Which pressure brings the volume per atom of BaTiO3 (P4mm) to 13.30 Å³? We accept results within 0.02 Å³. Each run is done with the unnamed code at the PBE level. Runs are only possible at -1, 0, 0.3, 0.7, 1.5, 3, 5 and 7.5 GPa.

The search begins at 1.5 GPa, with a result of 13.14 Å³.

The last result is too low. The relevant physics is that pressure lowers the volume per atom. 0.3 GPa lies on the side this suggests. Its result is 13.30 Å³. That is close enough to 13.30 Å³. We stop after two runs.